We require the thickness of a film with (11-20) faces that brings the surface energy of ZrHfTiN3 (P3m1) to 2.972 J/m² (tolerance 0.010 J/m²). Runs were made with VASP at the r2SCAN level. Runs are limited to 4.7, 6.3, 7.8 and 9.4 Å, and no intermediate settings are available.

At 6.3 Å the result is 2.896 J/m². The value is below the target. With only one point the direction is unknown, so we tried 7.8 Å, which gives 2.856 J/m². The last step went the wrong way, so the next run was at 4.7 Å, on the other side. It gives 2.978 J/m². The result is within tolerance of the target of 2.972 J/m², and the search closes here.